The volume per atom of SiGe (P3m1) as a function of pressure

Goal: a volume per atom of 20.672 Å³ for SiGe (P3m1), within 0.060 Å³, by choice of pressure. The runs are done with HSE06 in the unnamed code. The calculations can be set up for the following settings and no others: 0, 1.5, 3, 4.5 and 6 GPa.

A first run at 0 GPa returns 21.371 Å³. The value so far is too high. Since pressure lowers the volume per atom, the next run uses 1.5 GPa. It gives 21.012 Å³.

A straight line through the last two runs reaches the target at about 2.9 GPa. The nearest available setting is 3 GPa, which gives 20.683 Å³. This meets the target of 20.672 Å³ within the tolerance, and the search stops.

Below, the runs described above are listed in the order they were made.

\begin{tabular}{lr}
\hline
pressure (GPa) & volume per atom (Å³) \\
\hline
0 & 21.371 \\
1.5 & 21.012 \\
3 & 20.683 \\
\hline
\end{tabular}